Using PBE+D3(BJ) in VASP, we look for the shear strain between [010] and [100] that gives BiI (C2/m) a mean nearest-neighbour distance of 3.080 Å, within 0.001 Å. Only a discrete set of settings can be examined here, namely 0, +1.2, +2.4 and +3.6 %.

Starting at 0 %, we find 3.089 Å. A value that is too high at the very edge of the range leaves only one side to search. Of the settings on that side, +1.2 % comes next. It gives 3.086 Å. A straight line through the last two runs reaches the target at about +3.6 %. The nearest setting available is +3.6 %, which gives 3.080 Å. With 3.080 Å at +3.6 % the target is met, and the search ends after three runs.